Target volume per atom of Zn2SeS (P-4m2): scan over biaxial strain in the (001) plane

The aim was to find the biaxial strain in the (001) plane at which the volume per atom of Zn2SeS (P-4m2) reached 21.03 Å³, within 0.03 Å³. This was answered with PBEsol calculations in VASP 6.6.1. No runs were possible between or beyond the listed settings, which were 0, +1.5, +3 and +4.5 %.

The run at 0 % came first and gave 20.78 Å³.

The result up to this point was too low, and stretching a crystal usually gives it more volume. The search therefore went on with +1.5 %, which gave 21.02 Å³.

The result fell within the tolerance, and no further runs were needed.